### The density of Ta2O5 (Cmmm) as a function of strain along [010] under uniaxial stress

The question is this. At which strain along [010] under uniaxial stress does the density of Ta2O5 (Cmmm) reach 7.72 g/cm³, within 0.01 g/cm³? We answer it with calculations using PBEsol in CP2K 2026.2. The choice is restricted. Runs are possible at -2, -1, 0, +1 and +2 %, and not at values in between.

The first run, at +1 %, gives 7.68 g/cm³. Here the result is too low. Since stretching a crystal usually lowers its density, we can tell where to look rather than guess. The next run uses 0 %, and it yields 7.72 g/cm³. We are now within the tolerance, and the search is complete.